## Screening crystals that contain zinc for a target formation energy

Problem: find a crystal among 11 crystals that contain zinc with a formation energy of -0.337 eV/atom, within 0.060 eV/atom. Method: calculate the formation energy with PBEsol in VASP, candidate by candidate. The following table gives the known mean atomic mass for each candidate.

| candidate | mean atomic mass (u) |
|---|---|
| MgZn6SnO8 (Cm) | 41.46 |
| ZnAgAs (half-Heusler) | 82.72 |
| Zn2SnO3 (C2) | 49.58 |
| MgZn3Se4 (P-4m2) | 67.04 |
| Mg2ZnPb2 (P2/c) | 105.68 |
| Rb2Zn3GeAs4 (C222) | 73.94 |
| MgZn2O3 (Immm) | 33.84 |
| ZnCd2Te3 (Cm) | 112.17 |
| ZnPdP4 (Pc) | 49.28 |
| Mg5ZnAl4N8 (P1) | 22.60 |
| Zn7CdTe2S6 (P3m1) | 63.60 |

In crystals that contain zinc, as earlier results show, the formation energy is mostly higher where the mean atomic mass is higher. This points to which candidate to take.

First, Zn2SnO3 is calculated. The result is -1.271 eV/atom. The result is below the target. We therefore turn to a crystal with a higher mean atomic mass, namely ZnAgAs (82.72 u), and obtain 0.061 eV/atom. A straight line through the last two results puts the target at a mean atomic mass of about 72.82 u. Among the remaining candidates, Rb2Zn3GeAs4 comes nearest, with 73.94 u, and gives -0.294 eV/atom. No further crystals need to be checked, since this one is within the tolerance of the target.